## Which pressure yields the wanted minimum direct gap in AsOF (Cc)

Which pressure gives AsOF (Cc) a minimum direct gap of 5.266 eV? A deviation of up to 0.020 eV is accepted. The minimum direct gap is calculated with TASK in VASP. All crystal structures had been relaxed with HSE06+D3 before these calculations. Only 0, 2, 4 and 8 GPa are open to calculation.

The first run, at 0 GPa, gives 5.626 eV.

The value from the first run is too high. That run used an extreme setting, so every remaining setting lies on one side. We try 4 GPa next and get 5.380 eV.

The direction was right, the step too small. Next is 8 GPa, which gives 5.265 eV.

This meets the target, 5.266 eV, within the tolerance. The search took three runs.

By interpolation, the exact target of 5.266 eV lies at about 7.97 GPa.